### Finding a crystal with a chosen effective hole mass among crystals of three elements

We search 13 crystals of three elements for an effective hole mass of 0.277 mₑ, within 0.060 mₑ. Each candidate needs its own calculation. These use PBE in Quantum ESPRESSO.

The table below lists the minimum direct gap of each candidate from earlier calculations.

```
candidate     structure  minimum direct gap (eV)
Rb2TeCl6          Fm-3m                     2.82
Al7InN8            P3m1                     1.43
GeSnO3             Amm2                     2.09
Y2Ge2O7           Fd-3m                     3.24
VGaO4              Cmmm                     0.45
ZrCoP      half-Heusler                     2.02
Sc5AlN6            P31m                     0.77
Al2AsP               Pm                     1.41
YAl4N5             I4/m                     2.81
Al6GaSb7            R3m                     0.60
Sc2In3N5           R-3m                     1.40
Al2CS               R3m                     1.81
B4P3N             P-43m                     0.62
```

Among crystals of three elements, a larger minimum direct gap mostly goes with a larger effective hole mass. This is known from earlier results. It guides the choice of candidates.

1. Al2CS is calculated first. Its effective hole mass is 0.480 mₑ.
2. The result is above the target. The next candidate should have a smaller minimum direct gap. We take Al2AsP, whose minimum direct gap is 1.41 eV. It gives 0.284 mₑ.

The result is close enough to the target. This crystal is the answer.